Among 14 arsenic-doped crystals, we want the one whose substitution energy lies within 0.200 eV of 6.897 eV. We calculate the substitution energy for one candidate at a time with LDA, using VASP 6.6.1.

The table below lists the change in volume per atom of each candidate, taken from earlier calculations.

| candidate | crystal structure | defect | change in volume (%) |
|---|---|---|---|
| Si2GeSn | P3m1 | As-doped, cell of 32 atoms | 0.13 |
| LiTaO3 | R3c | As-doped, cell of 40 atoms | 2.41 |
| MoSiC2 | P3m1 | As-doped, cell of 32 atoms | 2.92 |
| AlGa4P5 | R3m | As-doped, cell of 30 atoms | 0.78 |
| Sn2SeS3 | P3m1 | As-doped, cell of 24 atoms | -0.38 |
| AgAu2Sn | P-6m2 | As-doped, cell of 32 atoms | -1.07 |
| InAg6Sn | P4/mmm | As-doped, +3% biaxial strain in the (001) plane, cell of 32 atoms | -0.74 |
| Mg6SeS5 | P3m1 | As-doped, cell of 48 atoms | 0.13 |
| Si5Sn3 | R3m | As-doped, +1.6% biaxial strain in the (0001) plane, cell of 32 atoms | -0.24 |
| Si3Ge5 | P3m1 | As-doped, cell of 32 atoms | 0.36 |
| SiO2 | P4_2/mnm | As-doped, cell of 24 atoms | 4.55 |
| Si9Ge | R3m | As-doped, cell of 40 atoms | 0.03 |
| CoNiSi4 | P4/nmm | As-doped, cell of 48 atoms | 0.72 |
| Al2Ga2SbP3 | R3m | As-doped, cell of 32 atoms | -1.59 |

In earlier results for arsenic-doped crystals, candidates with a larger change in volume per atom mostly showed a higher substitution energy. That trend guides the selection here. Run 1: As-doped Sn2SeS3, giving 1.489 eV. Too low. We move to a crystal with a larger change in volume per atom, namely As-doped MoSiC2 (2.92 %), which gives 0.690 eV. As-doped MoSiC2 did not follow the rule of thumb and moved the result away from the target. We continue, keeping in mind that change in volume per atom is not the whole story. Since the value is too low, the next choice is As-doped SiO2, whose change in volume per atom of 4.55 % is larger. It yields 6.959 eV. That result is within the tolerance, so this crystal is the one sought.